# Searching crystals of space group R3c that contain oxygen for a wanted band gap

Which crystal should we pick? The candidates are 10 crystals of space group R3c that contain oxygen. The goal is a band gap of 2.5 eV, within 0.1 eV. We compute the band gap of each candidate separately, with revTPSS in VASP. All structures had already been relaxed with PBEsol. The calculations here used those structures. The mean atomic mass needs no new calculation. Here are the known values for all candidates.

| candidate | mean atomic mass (u) |
|---|---|
| AgNO3 | 34.0 |
| ScAlO3 | 24.0 |
| ScInO3 | 41.6 |
| RuBiO3 | 71.6 |
| LiNbO3 | 29.6 |
| TiGaO3 | 33.1 |
| GaInO3 | 46.5 |
| VInO3 | 42.8 |
| BiFeO3 | 62.6 |
| FeSbO3 | 45.1 |

Here a rule from crystals of space group R3c that contain oxygen helps. As the mean atomic mass goes up, the band gap mostly goes down in these crystals. We choose accordingly.

Our first calculation is for VInO3. It gives 0.0 eV. With the result below the target, the search moved to ScAlO3, whose mean atomic mass is lower at 24.0 u, and obtained 5.0 eV. Fit a straight line to the last two points. The target falls at a mean atomic mass of roughly 33.4 u. We pick TiGaO3 (33.1 u), the nearest one left. We get 0.0 eV. A linear estimate from the last two results points to a mean atomic mass near 28.6 u. The closest remaining candidate is LiNbO3, with 29.6 u. Its result is 3.5 eV. After four runs, the search stops here. The results so far and the search rule point to a mean atomic mass between 29.6 u and 33.1 u. None of the untried candidates has a value in that range. The closest result was that of LiNbO3, at 3.5 eV.